Finding the share of Al replaced by Ga that gives Al2O3 (R-3c) a chosen transverse speed of sound

Our target is a transverse speed of sound of 5.732 km/s for Al2O3 (R-3c), with a tolerance of 0.200 km/s. The setting we vary is the share of Al replaced by Ga, and each run uses SevenNet-l3i5 in SevenNet. In this workflow the setting can take the values 0, 25, 50, 75 and 100 % and nothing in between.

Our first setting is 25 %. The result is 5.194 km/s.

Since the result is too low and a single point says nothing about the direction, we add a run at 50 %, which gives 4.596 km/s.

Fitting a straight line to the last two runs places the target at about 3 %. We take 0 %, the nearest available setting, which yields 6.051 km/s.

The workflow stops here and reports that no setting reaches the target. The target of 5.732 km/s lies between the results of the adjacent settings 0 % and 25 %, and neither is within the tolerance. Of the two, 0 % is closer, giving 6.051 km/s. A linear estimate between them suggests about 9 %.